# A target mean nearest-neighbour distance among crystals that contain oxygen

The goal is to find, among 11 crystals that contain oxygen, one with a mean nearest-neighbour distance of 1.3799 Å to within 0.0200 Å. We compute the mean nearest-neighbour distance candidate by candidate, using HSE06 in VASP 6.6.1. The table gives the mean atomic mass for all the candidates, known beforehand.

| candidate | structure | mean atomic mass (u) |
|---|---|---|
| YBiO3 | P3m1 | 69.2 |
| Na2BH4ClO4 | P4/nmm | 13.4 |
| ScAlO3 | R3c | 24.0 |
| GaAgO2 | P6_3/mmc | 52.4 |
| Ba2HfTiO6 | Fm-3m | 59.7 |
| BaTiO3 | R3m | 46.6 |
| Ta3NbGa4O16 | C2 | 48.8 |
| Bi2O3 | P-3m1 | 93.2 |
| Nb2MoO8 | Cmm2 | 37.3 |
| Sc2CuAgO4 | P2/m | 40.7 |
| ZnSnO3 | I4/mcm | 46.4 |

Going by earlier results for crystals that contain oxygen, those whose mean atomic mass is higher mostly have a mean nearest-neighbour distance that is larger. That steers the next pick.

We start with ScAlO3, whose mean nearest-neighbour distance comes out as 1.9101 Å. The result exceeds the target, and the search turns to a lower mean atomic mass. The choice is Na2BH4ClO4, at 13.4 u, which yields 1.3683 Å. Here we have it: this crystal is the one we wanted.